Among 11 crystals of three elements, which one has a minimum direct gap of 1.13 eV, within 0.10 eV? To answer this, we calculate the minimum direct gap with optB88-vdW in SIESTA, one candidate after another. Before these calculations, all structures were relaxed with PBE+D3(BJ). Below, the candidates appear with their known mean atomic mass.

| candidate | mean atomic mass (u) |
|---|---|
| In3Se2S (Cm) | 89.08 |
| Mo2TeS3 (P3m1) | 69.28 |
| ZnCdCl4 (C2/m) | 53.27 |
| W4SeS7 (P3m1) | 86.56 |
| Hf4Se5S3 (Cm) | 100.42 |
| AlBiO3 (R-3) | 56.79 |
| Sb2TeSe2 (R3m) | 105.81 |
| WMo2S6 (Cm) | 63.12 |
| Sn3Se4S2 (Cm) | 81.79 |
| Ga2SeS (P3m1) | 62.62 |
| SiGeP2 (P3m1) | 40.67 |

We draw on earlier results for crystals of three elements. In these, a higher mean atomic mass usually comes with a smaller minimum direct gap. The search is guided accordingly. A first calculation, for Sb2TeSe2, gives a minimum direct gap of 0.29 eV. The value is too low. A lower mean atomic mass is called for, so In3Se2S comes next (89.08 u). The result is 0.44 eV. The result lies below the target. We therefore turn to a crystal with a lower mean atomic mass: Sn3Se4S2, at 81.79 u. Its value is 0.69 eV. The last two results define a straight line. It reaches the target at a mean atomic mass of about 68.96 u. Among those left, Mo2TeS3 is closest, at 69.28 u, and gives 0.98 eV. Drawing a straight line through the last two points, we expect the target at a mean atomic mass of roughly 62.81 u. We take Ga2SeS (62.62 u), the nearest remaining. The result is 1.14 eV. The result matches the target of 1.13 eV. This crystal is the one sought.